### A crystal with a prescribed formation energy from among crystals that contain zinc

Which of 10 crystals that contain zinc reaches a formation energy of -0.88 eV/atom, within 0.03 eV/atom? To answer this, I computed the formation energy of one candidate at a time with PBE+D3(BJ) in CP2K.

For all candidates the mean atomic mass is available beforehand. I list it in the following table.

| candidate | structure | mean atomic mass (u) |
|---|---|---|
| ZnHgTeS | P3m1 | 106 |
| ZnSnN2 | P-6m2 | 53 |
| K4ZnCd3O6 | P1 | 47 |
| Zn3CdTe2S2 | Cmm2 | 78 |
| Zn2BiBr | R3m | 105 |
| ZnCdTeSe | Pmm2 | 96 |
| Zn3CdTeSe2S | Cmm2 | 78 |
| MgZn3Se2S2 | Fmm2 | 55 |
| ZnCdSeS | R3m | 72 |
| Zn4CdTe2S3 | R3m | 73 |

Within crystals that contain zinc, earlier calculations show that the formation energy mostly rises together with the mean atomic mass, such that a higher mean atomic mass means a higher formation energy. The search followed this trend.

1. The search opened with K4ZnCd3O6, which yielded -1.25 eV/atom.
2. With the result too low, I selected MgZn3Se2S2, which has a higher mean atomic mass of 55 u. It yielded -0.90 eV/atom.

With this result inside the tolerance, I identified this crystal as the one sought.